The aim is a volume per atom of 7.733 Å³ for VB2 (P6/mmm), with a tolerance of 0.005 Å³. The required strain along [11-20] under uniaxial stress is located by a series of PBEsol calculations in the unnamed plane-wave code. The settings considered here are restricted to -0.75, 0, +0.75 and +1.5 %.

An initial run is made at 0 % and results in 7.663 Å³.

It is known that stretching a crystal usually gives it more volume. With the current value too low, the calculation was therefore repeated at +0.75 %, which yielded 7.699 Å³.

A straight line through the last two runs reaches the target at about +1.46 %. The nearest available setting, +1.5 %, gives 7.736 Å³.

The result is therefore sufficiently close to the target of 7.733 Å³, and no further runs were needed.

For reference, the runs discussed above are collected in the table below in the sequence in which they were carried out.

```
strain (%)  volume per atom (Å³)
0                          7.663
0.75                       7.699
1.5                        7.736
```